For TaSi2C3 (P3m1), we seek the biaxial strain in the (0001) plane that brings the volume per atom to 11.348 Å³, allowing a deviation of 0.020 Å³. The values come from VASP 6.6.1 calculations with r2SCAN. Calculations are available at -2.4, -1.6, -0.8 and 0 % and at no other settings.

Starting at 0 % gives a value of 11.630 Å³. With the current result too high, the next step follows from the fact that stretching a crystal usually gives it more volume. That step is -1.6 %, and its value is 11.354 Å³. Here the result agrees with the target of 11.348 Å³ to within the tolerance, and the search closes after two runs.